# Screening films that contain sulfur by ionisation energy

Among 11 films that contain sulfur, we look for an ionisation energy of 5.87 eV, with a tolerance of 0.07 eV. The ionisation energy is calculated with HSE06@PBE in GPAW 26.7.0, one crystal after another. Before these calculations, all structures had been relaxed with PBE. For each candidate the band gap is already known from earlier calculations:

```
candidate,crystal structure,film,band gap (eV)
CaBe2CS(11-20),P3m1,5.1 Å,2.1
Bi2SO2(101),I4/mmm,11.1 Å,2.5
CdPbTeS(11-20),R3m,4.3 Å,2.9
Ga2SeS2(100),Imm2,7.5 Å,3.2
AgPS3(110),C2/m,5.7 Å,2.7
CsGaS2(001),C2/c,13.8 Å,3.7
Na4SnS4(001),P-42_1c,14.0 Å,3.0
InAgS2(110),I-42d,4.2 Å,3.0
MgCd2SeS2(11-20),P3m1,4.2 Å,3.3
Pb3TeSeS(11-20),P3m1,8.9 Å,1.7
BaSeS(010),Cc,9.9 Å,2.2
```

In earlier results for films that contain sulfur, a larger band gap usually came with a higher ionisation energy. The search makes use of this.

1. The search begins with AgPS3(110). Its calculated ionisation energy is 6.50 eV.
2. Too high, so we pick a smaller band gap. For BaSeS(010), with 2.2 eV, we get 4.99 eV.
3. A straight line through the last two results puts the target at a band gap of about 2.5 eV. Of the crystals left, Bi2SO2(101) comes nearest, at 2.5 eV, and gives 5.43 eV.

We did not find the crystal we were looking for. The results and the guiding rule narrow the band gap down to the range from 2.5 eV to 2.7 eV, yet no untried candidate on our list sits inside it. Of everything computed, Bi2SO2(101)'s value of 5.43 eV came closest.